The task: among 14 single layers that contain selenium, find one with an electron affinity of 5.046 eV, give or take 0.050 eV. Each candidate is calculated separately with PBEsol, using GPAW. Keep in mind that the geometries come from an earlier relaxation with PBE. Here is the band gap of each candidate, taken from earlier calculations.

| candidate | band gap (eV) |
|---|---|
| In3Se2S | 1.4 |
| WSe2 | 1.6 |
| Al3Se2S | 1.9 |
| MnBiSbSe4 | 0.3 |
| Zr2Hf2Te3Se3S2 | 0.2 |
| Sb4Te2Se3S | 0.4 |
| BiSb3Te4Se2 | 0.6 |
| HfSe2 | 0.5 |
| ScBiTeSe2 | 0.8 |
| Zr2TeSe3 | 0.3 |
| GaGeSbSe4 | 0.3 |
| Ga3Se2S | 1.9 |
| Bi2Sb2Te3SeS2 | 0.6 |
| Zr2SeS3 | 0.7 |

Earlier results for single layers that contain selenium show that those with a larger band gap mostly have a smaller electron affinity. We use this to guide the choice. The first candidate is WSe2. Its electron affinity comes out as 3.528 eV. Since the result is too low, Zr2Hf2Te3Se3S2 comes next. Its band gap of 0.2 eV is smaller. The calculation gives 5.027 eV. This crystal fits the target, and the search is done.